## Finding the share of Os replaced by Co that gives AlOs (CsCl type) a set Grüneisen parameter

Goal: a Grüneisen parameter of 1.641 ± 0.010 for AlOs (CsCl type), by varying the share of Os replaced by Co. Calculations: PET-OMAD-S, UPET 0.3.1. Only the settings 0, 25, 50, 75 and 100 % are available for runs.

Start at 25 %, which gives 1.776.

This is too high. To find the direction, a second run at 75 % gives 1.671.

The last two runs, joined by a straight line, point to about 89 %. At 100 %, the closest available, the result is 1.634.

The answer is 100 %, where the value is 1.634, found in three runs.